The target is a transverse strain of 0.153 % for Al3SbAs2 (P3m1), with a tolerance of 0.030 %. The setting varied is the strain along [0001] under uniaxial stress. Each run uses PBEsol in VASP. Calculations could be carried out at -1.5, -0.75, +0.75 and +1.5 % and at no other settings.

We begin at +0.75 %. The result is -0.163 %. The result so far is too low. It is known that a crystal that is stretched in one direction usually shrinks across it. The next run therefore uses -1.5 %. It gives 0.342 %. A linear estimate from the last two points puts the target near -0.66 %. We run at -0.75 %, the closest setting available. The result is 0.168 %. The result falls within the tolerance. In total, the search took three runs.